Finding the strain along [0001] under uniaxial stress at which Ca2HN (P-3m1) reaches a target minimum direct gap

Problem: for Ca2HN (P-3m1), which strain along [0001] under uniaxial stress brings the minimum direct gap to 3.457 eV within 0.001 eV? Each trial is a PBE0 calculation in Quantum ESPRESSO. The structures had been relaxed beforehand with a different method, PBEsol. The search is restricted to -3, -2, -1 and 0 %, since no other settings can be run.

Run 1, at 0 %, gives 3.459 eV.
An end setting was used first and its value is too high. Only one side is left to search, and −1 % comes next, with 3.457 eV.
Within tolerance at −1 %, with 3.457 eV. Total: two runs.